Finding the biaxial strain in the (001) plane that gives ZrO2 (P4_2/nmc) the wanted band gap

The aim is to find the biaxial strain in the (001) plane at which ZrO2 (P4_2/nmc) reaches a band gap of 4.09 eV, to within 0.04 eV. We use PBEsol calculations, run in FLEUR. The geometries come from an earlier relaxation with PBE. We can only run the calculation at -3, -1.5, 0, +1.5 and +3 %.

Our first run is at 0 % and gives 3.96 eV.
We are below the target but do not yet know which way to go, so we also run at +3 %. That gives 3.39 eV.
This went in the wrong direction, so we switch to -3 % on the other side, which gives 4.21 eV.
Following a straight line through the last two runs, the target falls at about -2.1 %. So the next run is at -1.5 %, the nearest available setting, giving 4.10 eV.
That is inside the tolerance for a target of 4.09 eV, so we stop after four runs.